Finding the shear strain between [0001] and [1-100] at which BN (P6_3/mmc) reaches a given minimum direct gap

Exercise: at which shear strain between [0001] and [1-100] does the minimum direct gap of BN (P6_3/mmc) reach 3.94 eV, within 0.01 eV? We answer this with GFN1-xTB calculations in tblite 0.8.0. Consider only 0, +1.5, +3 and +4.5 %, since runs at any other setting are not possible here.

We begin at 0 % and obtain 4.03 eV. The first value is too high, and it was obtained at an end of the range. Only one direction is left. Setting +1.5 % gives 4.00 eV. From the last two runs, a linear estimate gives +4.5 %. The run at the nearest setting, +4.5 %, yields 3.94 eV. Since this agrees with the target 3.94 eV within the tolerance, the search stops here.